Calculations with PBEsol, performed in SIESTA for one candidate at a time, are used to find which of 8 crystals that contain scandium has a band gap of 3.7 eV to within 0.1 eV. The volume per atom of each candidate is known from earlier calculations and is listed below.

```
candidate,volume per atom (Å³)
ScGa2Mo (Pmm2),16.818
LuScAl2O6 (Imm2),9.733
ScGaAg2S4 (I-42m),22.364
ScIn2N3 (Cmc2_1),15.249
ScNbO4 (P2/c),11.546
ScInBi2O6 (R-3),14.366
BaSrScBiO6 (R3),14.399
YSc2InN4 (P2/m),12.399
```

For crystals that contain scandium, earlier results indicate that the band gap is mostly smaller where the volume per atom is larger. This trend is used to choose the next candidate.

Starting with BaSrScBiO6, one obtains a band gap of 1.5 eV. As the result falls short of the target, the next candidate should have a smaller volume per atom. LuScAl2O6, at 9.733 Å³, is chosen and yields 3.8 eV. The calculation for LuScAl2O6 gives 3.8 eV, which meets the target. The search thus ends after two runs.